Among 12 crystals that contain tin, we calculate the heat capacity at 300 K of one candidate at a time with PET-OMAD-S in UPET, looking for one within 0.2 J/(K·mol of atoms) of 25.8 J/(K·mol of atoms).

Here is the known mean atomic mass for each candidate:

| candidate | structure | mean atomic mass (u) |
|---|---|---|
| Si7Sn | Amm2 | 39 |
| Cs2HgSnTe4 | I-42m | 137 |
| CdSnO3 | R-3 | 56 |
| Mg8Ge3Sn | Pm-3m | 44 |
| ZnSnSb2 | I-42d | 107 |
| CuAuSn | I4/mmm | 126 |
| SnTe | R3m | 123 |
| SnSe | rock salt | 99 |
| Si3Sn | P3m1 | 51 |
| LiInSn | half-Heusler | 80 |
| LuRu2Sn | Heusler | 124 |
| Mg2TiSnO6 | R3 | 31 |

Among crystals that contain tin, a higher mean atomic mass has mostly gone together with a higher heat capacity at 300 K in earlier results. That helps decide which candidate to try.

First up is ZnSnSb2, and its heat capacity at 300 K is 24.1 J/(K·mol of atoms). The result is below the target, so we turn to a crystal with a higher mean atomic mass, namely CuAuSn (126 u), which gives 25.4 J/(K·mol of atoms). A linear estimate from the last two results points to a mean atomic mass near 132 u. Of those still untested, Cs2HgSnTe4 is closest at 137 u, and it comes out at 25.9 J/(K·mol of atoms). That settles it: this crystal is the one we were after.